**Crystals of space group Imm2 that contain nitrogen: locating a crystal with a prescribed density of states near the Fermi level**

To identify a crystal with a density of states near the Fermi level of 0.567 states/eV per atom (tolerance 0.010 states/eV per atom) among 12 crystals of space group Imm2 that contain nitrogen, PBE calculations were run in Quantum ESPRESSO for one candidate at a time.

For each candidate, the mean nearest-neighbour distance was already available from earlier calculations and is listed here.

```
candidate,mean nearest-neighbour distance (Å)
ZrHfNbN3,2.235
ZrTi2TaVN5,2.138
ZrHf2CN2,2.277
TaMoN2,2.188
ZrTiCrN3,2.111
HfWN2,2.213
HfTiMoN3,2.153
ZrNb2Ru2N5,2.160
AlWN2,2.136
ZrNb2V2N5,2.107
TiNbVN3,2.099
ZrTiNbN3,2.178
```

Earlier results for crystals of space group Imm2 that contain nitrogen had shown a tendency for those with a larger mean nearest-neighbour distance to have a lower density of states near the Fermi level, and the search made use of this. For ZrHf2CN2, the first crystal calculated, the result was 0.268 states/eV per atom. As the last result was too low, the search moved to a smaller mean nearest-neighbour distance and took AlWN2 (2.136 Å), giving 0.320 states/eV per atom. The result was too low, so a crystal with a smaller mean nearest-neighbour distance was chosen next: ZrNb2V2N5, with a mean nearest-neighbour distance of 2.107 Å. It gave 0.567 states/eV per atom. This matched the target of 0.567 states/eV per atom within the tolerance, so this crystal was the one being looked for.